Calculations with PBEsol in VASP are used to find the share of Ti replaced by Zr at which TiN (rock salt) has an entropy at 298 K of 17.76 J/(K·mol of atoms), within 0.20 J/(K·mol of atoms). Runs are restricted to 0, 25, 50, 75 and 100 %.

A value of 14.70 J/(K·mol of atoms) results from the initial run at 0 %. 50 % was chosen next and gave 17.81 J/(K·mol of atoms). It was selected because the first run, made at an extreme setting, gave a value that was too low, which leaves only the settings on one side. The target of 17.76 J/(K·mol of atoms) is thereby met within the tolerance. No further runs are needed.